## Selecting one of the crystals of four elements by its volume per atom

Goal: a volume per atom of 13.385 Å³, within 1.000 Å³. Candidates: 10 crystals of four elements. Method: r2SCAN in VASP, one candidate per run.

Each candidate has a known mean atomic mass, as follows:

```json
[
  {"candidate": "Li2BiSbTe4 (Pmma)", "mean atomic mass (u)": 106.88},
  {"candidate": "Al2GaIn5S8 (C2)", "mean atomic mass (u)": 59.64},
  {"candidate": "Cs2PO3F (Pnma)", "mean atomic mass (u)": 51.97},
  {"candidate": "CsMo2BiO8 (P-3m1)", "mean atomic mass (u)": 55.15},
  {"candidate": "TiNb2MoN4 (P3m1)", "mean atomic mass (u)": 48.21},
  {"candidate": "Ta12Si2GeSn (Fm-3)", "mean atomic mass (u)": 151.18},
  {"candidate": "CsSnI2Br (Imma)", "mean atomic mass (u)": 117.06},
  {"candidate": "TiPbSeO2 (P4/mmm)", "mean atomic mass (u)": 73.21},
  {"candidate": "Cd12Te2SeS9 (P31m)", "mean atomic mass (u)": 82.15},
  {"candidate": "KTlPb2I6 (C2/m)", "mean atomic mass (u)": 141.93}
]
```

Among crystals of four elements, earlier results link mean atomic mass and volume per atom: those with a higher mean atomic mass mostly have a larger volume per atom. This helps us pick.

The first candidate is CsMo2BiO8. Its volume per atom comes out at 22.032 Å³. Above the target. Next candidate: TiNb2MoN4, with a lower mean atomic mass of 48.21 u. Result: 10.367 Å³. From a straight line through the two most recent points, a mean atomic mass of about 50.01 u is expected to meet the target. Among those left, Cs2PO3F (51.97 u) is nearest, and its result is 20.886 Å³. The search ends here without a match. The results so far and the search rule place the wanted mean atomic mass between 48.21 u and 51.97 u. No untried candidate falls in that range. The closest result is that of TiNb2MoN4, at 10.367 Å³.